This section finds the biaxial strain in the (100) plane giving SnSiO4 (Cmmm) a density of 6.07 g/cm³, within 0.01 g/cm³, using LDA calculations in the unnamed code. No runs are provided outside the set -1.6, -0.8, 0, +0.8 and +1.6 %.

Starting value: 6.03 g/cm³ at 0 %.

-1.6 % is chosen next. The value so far is too low, and stretching a crystal usually lowers its density. The run with -1.6 % gives 6.17 g/cm³.

From the last two points, a straight line predicts the target at about -0.46 %. Running at -0.8 %, the nearest available value, gives 6.10 g/cm³.

The target 6.07 g/cm³ is bracketed but not met. The results for -0.8 % and 0 %, two neighbouring settings, both miss the tolerance. -0.8 % is the closer of the two, with 6.10 g/cm³. A linear fit through both results meets 6.07 g/cm³ at about -0.46 %.